**Finding the pressure that gives SiC (R3m) a chosen lattice parameter a**

At which pressure does the lattice parameter a of SiC (R3m) reach 2.9983 Å, within 0.0030 Å? Calculations with Tersoff in LAMMPS 22 Jul 2025 answer this. The choice is limited to 0, 4, 8 and 16 GPa, since these are the only settings at which runs can be made.

The result of the first run, at 0 GPa, is 3.0554 Å. Here the value is too high, and pressure usually shortens the lattice parameters. This points to 8 GPa as the next setting, which yields 3.0217 Å. Following a straight line through the last two runs, the target lies near 13.6 GPa. The next run uses 16 GPa, the nearest setting, and gives 2.9998 Å. Since this falls within the tolerance, the search is complete after three runs.